# Finding the biaxial strain in the (0001) plane that gives Ti3Ir3Si2Ge (P-6) a chosen density of states near the Fermi level

The question here is at which biaxial strain in the (0001) plane the density of states near the Fermi level of Ti3Ir3Si2Ge (P-6) reaches 0.73 states/eV per atom, within 0.01 states/eV per atom. I answered it with rSCAN calculations in VASP. Before these calculations, all structures were relaxed with PBEsol. We were limited to runs at -2, -1, 0, +1 and +2 %.

The first calculation is at 0 %. The result is 0.65 states/eV per atom. So far the value is too low. A single run cannot show the direction. The next run is at -1 %. It gives 0.59 states/eV per atom. Following a straight line through the last two points, the target lies near +1.3 %. The next run is therefore at +1 %. It gives 0.73 states/eV per atom. This result is within the tolerance of the target. The search ends here.

Here are all the runs in the order they were carried out.

```
strain (%)  DOS within 0.2 eV of the Fermi level (states/eV per atom)
0                                                                0.65
-1                                                               0.59
1                                                                0.73
```